We searched 9 crystals that contain cobalt for a formation energy of -3.310 eV/atom (within 0.020 eV/atom). The formation energy of each candidate was computed in turn with r2SCAN in the unnamed plane-wave code.

The mean nearest-neighbour distance of each candidate is known from earlier calculations and is listed below.

| candidate | structure | mean nearest-neighbour distance (Å) |
|---|---|---|
| HfCoF6 | Fm-3m | 2.001 |
| InCoAgSe3 | Cm | 2.470 |
| Co2PtSi6 | P-3m1 | 2.288 |
| Co3NiCu8Ag4 | P3m1 | 2.541 |
| Co3Pt | Cu3Au type | 2.583 |
| Al2CoCu | Heusler | 2.501 |
| FeCo3Ge | Cmcm | 2.448 |
| Co3PdSi3Ge | Pm | 2.292 |
| TaCo5 | C2/m | 2.448 |

Earlier work on crystals that contain cobalt shows that their mean nearest-neighbour distance and formation energy mostly rise together: a larger mean nearest-neighbour distance tends to mean a higher formation energy. This informs our choice.

The first candidate is Co3Pt, with a formation energy of -0.108 eV/atom.

The result exceeds the target, which points to a smaller mean nearest-neighbour distance. We therefore take HfCoF6 (2.001 Å) and obtain -3.302 eV/atom.

That result lies within the tolerance, which makes this crystal the one sought. The search took two runs in total.